# Worked exercise: finding the share of Na replaced by Li that gives NaH (rock salt) a chosen density

The density of NaH (rock salt) depends on the share of Na replaced by Li. We look for the share of Na replaced by Li at which it equals 1.32 g/cm³, within 0.03 g/cm³. All runs use r2SCAN in GPAW. The allowed settings are 0, 25, 50, 75 and 100 %, and no others.

Step 1: run at 0 %. The value is 1.45 g/cm³. The first setting lies at the end of the range. Its value is too high. So the search continues on the one side that is left, with 50 %. This gives 1.18 g/cm³. A straight line through the last two runs reaches the target at about 24 %. The nearest available setting is 25 %. It gives 1.33 g/cm³. This lies within the tolerance, so we are done.